**Selecting from crystals that contain germanium by formation energy**

This entry records a search among 13 crystals that contain germanium for one with a formation energy of −2.9020 eV/atom, within 0.1000 eV/atom. Candidates are calculated one after another with SevenNet-l3i5, using SevenNet 0.13.0.

For reference, the table below lists the volume per atom of every candidate from previous calculations.

```
candidate	structure	volume per atom (Å³)
Zr3GeO8	I4/mmm	10.9
Ge4TeSe3	Cmmm	23.9
Hf2SiGeO8	C222	12.0
ZrHfTiGeO8	I-4	10.8
GeSb2S4	I-4m2	23.8
TaWGe	I4mm	16.4
ZnGeP2	I-42d	20.5
Na2Ge2Br3Cl3	P-4m2	30.8
HfSi2GeO8	I-4m2	10.4
SrAl2Ge2O8	P-3	15.1
MgIn2GeO6	R3	11.5
Ge4Se7S	C2	29.0
TiVSi2Ge2	F222	14.3
```

The choice is guided by earlier results for crystals that contain germanium: in these, the formation energy is mostly higher where the volume per atom is larger. The search starts with GeSb2S4, which gives −0.1489 eV/atom. Too high, so ZrHfTiGeO8 is chosen next for its smaller volume per atom of 10.8 Å³. Its result is −2.8925 eV/atom. This crystal is therefore the one that was looked for, and no further candidates need checking.